At which thickness of a film with (11-20) faces does the minimum direct gap of GaInAs2 (P3m1) equal 1.1 eV, within 0.1 eV? r2SCAN+D4 calculations in the unnamed plane-wave code are used to answer this. The geometries were taken from earlier relaxations with PBE. Runs are available at 4.2, 6.3, 8.4 and 10.5 Å and at no intermediate or further settings.

The first calculation is done at 6.3 Å and gives 1.5 eV. This is too high. Since one run does not show which direction to go, a second run is made at 4.2 Å. It gives 2.0 eV. Since the last step was in the wrong direction, 10.5 Å on the other side is tried next. The result is 1.1 eV. This meets the target within the tolerance. The search stops here, with three runs made in total.